Target shear modulus within a group of crystals that contain indium

Question: which of 11 crystals that contain indium has a shear modulus of 27.72 GPa, within 1.00 GPa? The shear modulus is calculated with PBE+D4 in CP2K, one candidate at a time. The formation energy of each candidate is known from earlier calculations. The table lists them.

<table>
<tr><th>candidate</th><th>formation energy (eV/atom)</th></tr>
<tr><td>InP (rock salt)</td><td>-0.040</td></tr>
<tr><td>In2SeS (P-6m2)</td><td>-0.563</td></tr>
<tr><td>NaSrIn3P4 (P-43m)</td><td>-0.268</td></tr>
<tr><td>In3SbAsP (Cm)</td><td>-0.126</td></tr>
<tr><td>AlIn2Sb2P (P3m1)</td><td>-0.116</td></tr>
<tr><td>In3SbP2 (P3m1)</td><td>-0.109</td></tr>
<tr><td>InN (rock salt)</td><td>0.127</td></tr>
<tr><td>BaInIO2 (Cmcm)</td><td>-1.944</td></tr>
<tr><td>InAs (Immm)</td><td>-0.071</td></tr>
<tr><td>In4SbAsP2 (P-4m2)</td><td>-0.127</td></tr>
<tr><td>In3AsP2 (I-4m2)</td><td>-0.190</td></tr>
</table>

For crystals that contain indium, formation energy and shear modulus mostly rise together: a higher formation energy, a higher shear modulus. This guides which candidate comes next.

Starting with In3SbAsP gives a shear modulus of 24.64 GPa.

This is too low. The next candidate is InP, whose formation energy is higher, at -0.040 eV/atom. It gives 41.51 GPa.

Too high. Next is a crystal with a lower formation energy, AlIn2Sb2P at -0.116 eV/atom. Result: 24.45 GPa.

That is too low. So the next candidate has a higher formation energy: InAs, with -0.071 eV/atom. It gives 28.00 GPa.

That matches 27.72 GPa. Search done after four runs.